**Strain along [001] under uniaxial stress as a handle on the maximum zone-centre phonon frequency without LO shift of GaCuS2 (P4/mmm)**

Using PBE+D3(BJ) in GPAW, we vary the strain along [001] under uniaxial stress for GaCuS2 (P4/mmm) until its maximum zone-centre phonon frequency without LO shift comes to 345 cm⁻¹, within 2 cm⁻¹. Runs are possible only at the following settings: -2.4, -1.6, -0.8 and 0 %.

The search begins with a run at 0 %, which gives 330 cm⁻¹. Starting from an extreme setting gave a value that is too low. That leaves settings on one side only, and the next run, with -0.8 %, gives 344 cm⁻¹. The result lies within the tolerance, and the search is done after two runs.